**Biaxial strain in the (010) plane needed to reach a target minimum optical phonon frequency in GaInSbP (Pmm2)**

The task is to find the biaxial strain in the (010) plane at which GaInSbP (Pmm2) has a minimum optical phonon frequency of 45.21 cm⁻¹, to within 0.70 cm⁻¹. The calculations use PBEsol in VASP. For this question, results exist at -1.6, -0.8, 0, +0.8 and +1.6 % only.

The search starts at 0 %, and the value there is 48.86 cm⁻¹.

Since the result is too high and a single run gives no direction, the next calculation is at -1.6 %. The result is 41.79 cm⁻¹.

A linear estimate from the last two results puts the target near -0.83 %. We run the closest available setting, -0.8 %, and obtain 44.77 cm⁻¹.

The value of 44.77 cm⁻¹ at -0.8 % meets the target of 45.21 cm⁻¹, so the search is complete after three runs.

The complete set of runs described here is given in the table that follows, in chronological order.

```
strain (%)  min. optical phonon at Γ (cm⁻¹)
0                                     48.86
-1.6                                  41.79
-0.8                                  44.77
```